**Searching among crystals that contain oxygen for a chosen band gap**

The task is to find, among 13 crystals that contain oxygen, one whose band gap equals 6.413 eV to within 0.100 eV. Candidates are calculated one after another with PBEsol+D3(BJ), using SIESTA. Relaxation of the crystal structures preceded these calculations and was carried out with PBEsol. As a guide, the following table gives the mean atomic mass of each crystal, already known.

```
candidate          mean atomic mass (u)
Ge3SnO8 (Immm)                       39
InGaZnO4 (R3m)                       45
La4S3O3 (P2/m)                       70
AlInO3 (P6_3/mmc)                    38
SiCO4 (P2)                           17
In2Ge2O7 (C2/m)                      44
AlGaIn2O6 (R3)                       42
Zn4SiSnO8 (I-4)                      38
SrCO3 (Pnma)                         30
In2Ag3BiO6 (C2/m)                    72
SiGeO4 (I4_1md)                      27
AlGaO3 (C2/m)                        29
GeSnO4 (I4_1md)                      43
```

For crystals that contain oxygen, earlier work suggests a general tendency: where the mean atomic mass is higher, the band gap is mostly smaller. The search makes use of this.

1. The search starts with In2Ge2O7, which gives 1.883 eV.
2. The result falls short of the target, and the search turns to a lower mean atomic mass. The choice is SiCO4, at 17 u, which yields 6.466 eV.

With this value close to 6.413 eV, the search has found its crystal after two runs.